The question was at which strain along [0001] under uniaxial stress the mean nearest-neighbour distance of Mg5ZnTe6 (P-31m) would reach 2.9113 Å, within 0.0008 Å. Calculations with PBEsol in VASP 6.6.1 were used to answer it. Calculations could be performed at -2, -1, 0, +1 and +2 %, and at these settings alone.

The search began at +2 %, where the value came out at 2.9230 Å. The current result was too high. As stretching a crystal usually moves its atoms apart, the setting was moved to +1 %, where the value came out at 2.9197 Å. By a linear estimate through the last two points, the target lay at about -1.5 %. At -2 %, the nearest setting that could be used, the result was 2.9077 Å. The last two runs, joined by a straight line, pointed to about -1.1 %. The next run was therefore made at -1 %, the nearest setting available, and gave 2.9113 Å. This result met the target of 2.9113 Å within the tolerance, which ended the search after four runs.